The task: find the share of Te replaced by Se at which the mean nearest-neighbour distance of IrTe2 (C2/m) comes to 2.587 Å, within 0.008 Å. The runs use PBEsol in GPAW. We may pick from 0, 16.7, 66.7, 83.3 and 100 %. No other setting can be run.

We start at 66.7 %. The result is 2.499 Å.

That is too low. One run does not show which way to go. So a second run follows at 16.7 %. It gives 2.583 Å.

Close enough. The target of 2.587 Å is reached, and the search ends after two runs.